Selecting among crystals that contain titanium by density of states near the Fermi level

Among 13 crystals that contain titanium, one with a density of states near the Fermi level of 0.28 states/eV per atom, within 0.03 states/eV per atom, is wanted. Calculations with PBEsol in CP2K treat one candidate at a time. The structures used here come from an earlier relaxation with LDA. The table below lists the mean atomic masses of the candidates, which are already known.

```
candidate	mean atomic mass (u)
Ti3V2CN4 (R-3m)	31
HfTi2CrN4 (P2/m)	48
Ba2TiNbO6 (P4/mmm)	51
Ti2Cu3Mo (P3m1)	64
Zr2Ti3N5 (R-3m)	40
TiWCN (P3m1)	64
HfTi4CN4 (R3m)	44
ZrTiN2 (R-3m)	42
TiSi (Pnma)	38
TiSi2 (Fddd)	35
TiSi (Cmmm)	38
Ti5Nb3 (Pm)	65
Ti2TaCu3 (P3m1)	78
```

Earlier work on crystals that contain titanium shows a common tendency. Those with the higher mean atomic mass mostly also have the higher density of states near the Fermi level. The next candidate is chosen with this in mind. Starting with HfTi2CrN4, we obtain 0.48 states/eV per atom. This is too high, so a crystal with a lower mean atomic mass comes next. It is TiSi (Pnma), with a mean atomic mass of 38 u, and it gives 0.28 states/eV per atom. With this result the target is met within the tolerance. This crystal is the answer, and the search took two runs.